Finding the wanted maximum atomic spin moment among crystals of space group Cmce

The task is to find, among 11 crystals of space group Cmce, a crystal with a maximum atomic spin moment of 2.6 μB, to within 0.1 μB. Each candidate is calculated separately with PBE in VASP. Previous calculations provide the volume per atom of each candidate. The table lists them.

| candidate | volume per atom (Å³) |
|---|---|
| V2GaSn2 | 17.9 |
| Ba2CaMnP3 | 27.8 |
| K2GaFeAs2 | 30.4 |
| V2BeIn2 | 16.8 |
| SrCa2CrBi3 | 34.0 |
| Sc2Co2Ni | 15.1 |
| Zr2Mn3Si4 | 14.2 |
| FeCoSi4 | 12.7 |
| Cr2AlSn2 | 17.5 |
| Mn2Sn2Pb | 21.2 |
| Y3FeAs3 | 22.6 |

Earlier results for crystals of space group Cmce show that those with a larger volume per atom mostly have a larger maximum atomic spin moment. This guides the choice of the next candidate.

We start with Sc2Co2Ni and obtain a maximum atomic spin moment of 0.6 μB. The result falls short of the target. We pick a crystal with a larger volume per atom, Ba2CaMnP3 at 27.8 Å³, and obtain 2.9 μB. The value is too high. Y3FeAs3, with a smaller volume per atom of 22.6 Å³, comes next and gives 2.0 μB. The search ends without a match. Based on the results so far and the search rule, the wanted crystal should have a volume per atom between 22.6 Å³ and 27.8 Å³, but none of the untried candidates falls in that range. The closest result came from Ba2CaMnP3, with 2.9 μB.